Search over pressure for a target lattice parameter b in BaSn2PbO6 (Pmm2)

The question for this part of the work was at what pressure the lattice parameter b of BaSn2PbO6 (Pmm2) comes to 8.243 Å, within 0.010 Å. We answered it with CHGNet 0.3.0 calculations in the chgnet package. The set of settings we were able to run comprises 0, 4, 8 and 16 GPa and nothing else.

Our starting point was 16 GPa, where the calculation gave 8.067 Å. Since pressure usually shortens the lattice parameters, and the value found so far was too low, the search shifted to 4 GPa, where the result was 8.247 Å. The result matches the target of 8.243 Å within the tolerance, and with two runs made the search was finished.